# Biaxial strain in the (001) plane as a control parameter for the volume per atom of Ag (fcc)

Calculations with r2SCAN in the unnamed code are used to locate the biaxial strain in the (001) plane at which Ag (fcc) has a volume per atom of 17.14 Å³, within 0.01 Å³. Calculations are available only at -3, -2, -1 and 0 %.

The search starts at 0 %, where the result is 17.28 Å³. So far the value is too high. It is known that stretching a crystal usually gives it more volume. The next run accordingly used -2 % and obtained 17.14 Å³. The result is close enough to 17.14 Å³ to lie within the tolerance, so the search stops here.